BaTiO3 (cubic perovskite): finding the biaxial strain in the (001) plane that gives the wanted volume per atom

Here we look for a biaxial strain in the (001) plane that brings the volume per atom of BaTiO3 (cubic perovskite) to 12.59 Å³. The tolerance is 0.02 Å³. The runs use PBEsol in Quantum ESPRESSO. Only a fixed set of settings can be run: -2.4, -1.6, -0.8 and 0 %.

The first run, at -0.8 %, gives 12.47 Å³.

The last value was too low. Since stretching a crystal usually gives it more volume, the right move is toward 0 %. The result there is 12.59 Å³.

This is close enough to the target of 12.59 Å³, and we stop after two runs.